This section searches 9 crystals with the wurtzite structure for one whose shear modulus equals 40.3 GPa, allowing a deviation of 1.0 GPa. Each candidate is calculated separately in UPET with PET-OMat-S.

The mean nearest-neighbour distance of each candidate is known from earlier calculations and is listed in the following table.

| candidate | mean nearest-neighbour distance (Å) |
|---|---|
| HgS | 2.5978 |
| AlAs | 2.4801 |
| SnC | 2.1970 |
| InSb | 2.8717 |
| CdTe | 2.8689 |
| SiSn | 2.6265 |
| CdS | 2.5703 |
| GaP | 2.3829 |
| ZnS | 2.3589 |

Earlier results for crystals with the wurtzite structure show that those with a larger mean nearest-neighbour distance mostly have a lower shear modulus. This tendency guides the choice of candidates here. The first candidate is CdTe, with a shear modulus of 12.8 GPa. The result is below the target, which points to a crystal with a smaller mean nearest-neighbour distance. For HgS, with a mean nearest-neighbour distance of 2.5978 Å, the value obtained is 16.0 GPa. Since the result falls short of the target, the next candidate is chosen with a smaller mean nearest-neighbour distance. This is GaP, with a mean nearest-neighbour distance of 2.3829 Å, and its calculation yields 47.3 GPa. Drawing a straight line through the two most recent results, the target corresponds to a mean nearest-neighbour distance of roughly 2.4310 Å. Among the candidates left, AlAs, with 2.4801 Å, lies closest, and its calculation gives 40.4 GPa. As this value is within the tolerance of the target, the search is concluded, and this crystal is the one sought.